Finding the right strain along [001] under uniaxial stress for a chosen band gap in Ba2TiSnO6 (P4/mmm)

The question here is which strain along [001] under uniaxial stress brings the band gap of Ba2TiSnO6 (P4/mmm) to 2.101 eV, within 0.008 eV. We answer it with PBE calculations in VASP. Only -2.4, -1.2, 0, +1.2 and +2.4 % are available as settings for the runs.

To begin with, a run at 0 % gives 2.186 eV. That lies above the target. To see which way to go, a second run is made at −2.4 %, and it gives 2.261 eV.

Drawing a straight line through the last two results puts the target near +2.7 %. We take +2.4 %, the closest setting on offer, and get 2.105 eV. With this result inside the tolerance, the search is complete after three runs.